The question now is at which biaxial strain in the (0001) plane the volume per atom of Hf3Ti4N7 (R-3m) reaches 10.583 Å³, to within 0.020 Å³. I answer it with PBE calculations in VASP. I can only run the calculation at -0.8, 0, +0.8 and +1.6 %, so I will restrict the search to these settings.

At 0 % I obtain 10.516 Å³. The current result is too low. I use the fact that stretching a crystal usually gives it more volume, so +1.6 % is the natural next step. It gives 10.722 Å³.

A straight line through the last two runs reaches the target at about +0.52 %. The nearest setting available is +0.8 %, which gives 10.619 Å³. I cannot reach 10.583 Å³ with the settings available. The neighbours 0 % and +0.8 % bracket it without either being within the tolerance. My best choice is +0.8 %, with 10.619 Å³, and a straight line between the two results suggests about +0.52 %.